Selecting from crystals with the antifluorite structure by volume per atom

We search 12 crystals with the antifluorite structure for a volume per atom of 38.2 Å³ within 1.0 Å³, calculating each candidate separately with PET-MAD-S 1.6+D3(BJ) in UPET. Each candidate comes with a known mean atomic mass, listed below.

```
candidate  mean atomic mass (u)
K2S                       36.75
Mg2C                      20.21
Mg2Sn                     55.77
Li2S                      15.31
Mg2Ge                     40.41
Li2Te                     47.16
Rb2S                      67.67
K2Te                      68.60
Rb2Se                     83.30
Mg2Si                     25.56
Na2O                      20.66
Rb2O                      62.31
```

The search draws on a trend from earlier results: crystals with the antifluorite structure with a higher mean atomic mass mostly have a larger volume per atom.

Li2S comes first and gives a volume per atom of 14.9 Å³. That is too low, so the next candidate has a higher mean atomic mass: Rb2O, at 62.31 u. It gives 25.1 Å³. The result falls short of the target. We pick Rb2Se, with a higher mean atomic mass of 83.30 u, and obtain 42.1 Å³. That is too high, so the next candidate has a lower mean atomic mass: K2Te, at 68.60 u. It gives 43.9 Å³. The result for K2Te moves away from the target, against the rule of thumb, so the mean atomic mass is not all that counts. Since the value is too high, we move to a lower mean atomic mass and calculate Rb2S (67.67 u), which yields 38.0 Å³. The result falls within the tolerance of the target, so this crystal is the one sought, found after five runs.